### A search among crystals with the Heusler structure that contain ruthenium for a target maximum atomic spin moment

Calculations with PBE in VASP are used to find, among 11 crystals with the Heusler structure that contain ruthenium, a crystal with a maximum atomic spin moment of 1.82 μB, within 0.10 μB. The candidates are treated one at a time. Earlier calculations provide the density of states near the Fermi level for every candidate. These values are collected below.

\begin{tabular}{lr}
\hline
candidate & DOS within 0.2 eV of the Fermi level (states/eV per atom) \\
\hline
FeRu2Si & 0.66 \\
Zn2RhRu & 1.32 \\
CoRu2Sn & 1.59 \\
GaNi2Ru & 1.44 \\
NbMnRu2 & 0.74 \\
VFeRu2 & 0.86 \\
CoCu2Ru & 1.06 \\
MnRu2Si & 0.59 \\
CoAg2Ru & 1.14 \\
Ru2ReSi & 1.36 \\
MnRu2Ge & 0.64 \\
\hline
\end{tabular}

The choice of candidates draws on earlier results for crystals with the Heusler structure that contain ruthenium, which indicate that a higher density of states near the Fermi level mostly goes together with a smaller maximum atomic spin moment. The first candidate is MnRu2Si, with a maximum atomic spin moment of 2.89 μB. Since the result exceeds the target, the next candidate is chosen with a higher density of states near the Fermi level. This is VFeRu2, with a density of states near the Fermi level of 0.86 states/eV per atom, and its calculation yields 3.02 μB. Against the expected tendency, VFeRu2 takes the value further from the target. Evidently, the density of states near the Fermi level does not determine the outcome on its own. To lower the result, a candidate with a higher density of states near the Fermi level is selected, namely Zn2RhRu (1.32 states/eV per atom). It yields 0.61 μB. A straight line through the last two results places the target at a density of states near the Fermi level of about 1.09 states/eV per atom. Of the remaining candidates, CoCu2Ru comes nearest, with 1.06 states/eV per atom, and it gives 1.77 μB. The deviation from the target lies within the tolerance. This crystal is accordingly the one sought, found after four runs.